For ZnCuH3 (cubic perovskite), the pressure giving a density of 5.4 g/cm³ within 0.1 g/cm³ is located with PBE calculations in VASP. Calculations can be carried out only at 0, 3, 6 and 12 GPa.

Starting at 3 GPa, the result is 5.2 g/cm³. It is known that pressure raises the density. With the current value too low, 12 GPa was therefore chosen next, and 5.7 g/cm³ was obtained.

The linear estimate based on the last two runs is 6.6 GPa. Taking the nearest available setting, 6 GPa, yields 5.4 g/cm³. With this, 5.4 g/cm³ is matched within the tolerance after three runs, and the search is closed.